We want to know at which strain along [110] under uniaxial stress the mean nearest-neighbour distance of WO3 (P4/ncc) reaches 1.8361 Å, within 0.0010 Å. We answer this with PET-OMAD-S calculations in UPET 0.3.1. Runs are available at -3, -1.5, 0, +1.5 and +3 % and at no other settings.

The search opens with a run at −1.5 %, which gives 1.8288 Å. The value obtained so far is too low. Since stretching a crystal usually moves its atoms apart, the next run uses 0 %, which gives 1.8332 Å. Fitting a straight line through the last two runs, we expect the target near +1.0 %. The closest setting available is +1.5 %, and there the result is 1.8383 Å. We therefore have to stop without a setting that meets the target. The results for 0 % and +1.5 % bracket the target of 1.8361 Å, but both miss the tolerance. +1.5 % comes closest, giving 1.8383 Å. A straight line between the two results crosses the target at about +0.9 %.